Finding the biaxial strain in the (001) plane at which ErYV2O8 (I-4) reaches a target mean nearest-neighbour distance

At which biaxial strain in the (001) plane does the mean nearest-neighbour distance of ErYV2O8 (I-4) reach 1.835 Å, within 0.001 Å? This question is answered by calculations with PBEsol in VASP. Calculations can be carried out only at the following settings: -1.5, 0, +1.5 and +3 %.

The first run, at 0 %, gives 1.828 Å.

It is known that stretching a crystal usually moves its atoms apart. With the present value too low, the search therefore continues with +1.5 %, and the result is 1.833 Å.

The direction is correct, yet the step was too small. We proceed to +3 % and obtain 1.835 Å.

This result lies within the tolerance of the target, and the search ends here.